The target is a formation energy of −0.3206 eV/atom, within 0.0600 eV/atom. There are 12 crystals that contain tungsten to choose from. Each is calculated in turn with mBEEF in VASP.

Earlier calculations report the mean nearest-neighbour distance for all candidates. The values are collected in the following table.

```
candidate,structure,mean nearest-neighbour distance (Å)
WMo3,Immm,2.713
Zr2WSi2,P4/mbm,2.543
SrWS4,I4_1/a,2.341
IrWO4,Cmmm,1.965
W2P3,P-6m2,2.309
Nb4WC2N3,P-6m2,2.205
Al10WMo,P321,2.726
Cu7W,Fm-3m,2.577
HfWO4,I4_1md,1.979
NbAl2W5,P-4m2,2.546
HfNbWC3,P3m1,2.211
TiNbWC3,P3m1,2.173
```

For crystals that contain tungsten, earlier results link the mean nearest-neighbour distance and the formation energy. A larger mean nearest-neighbour distance mostly means a higher formation energy. The choice of candidates follows this rule.

IrWO4 is the first candidate. It gives −1.4053 eV/atom. The value falls short of the target. W2P3, whose mean nearest-neighbour distance is larger at 2.309 Å, is calculated next. It gives −0.3029 eV/atom. This matches the target of −0.3206 eV/atom. The search stops with this crystal.